Choice of biaxial strain in the (100) plane for a required band gap in Zn3Se2S (Cmc2_1)

Task: find the biaxial strain in the (100) plane at which the band gap of Zn3Se2S (Cmc2_1) reaches 2.768 eV, within 0.007 eV. Calculations use HSE06@PBE in GPAW. Before these calculations, the structures were relaxed with r2SCAN. Results can be obtained only for -4.5, -3, -1.5 and 0 %.

Run 1 at −4.5 % gives 2.796 eV. The first run used a setting at the end of the range. Its result was too high. Only settings on one side remain. The next run uses −3 %. It gives 2.772 eV. The target was 2.768 eV. This result is within the tolerance, so the search stops.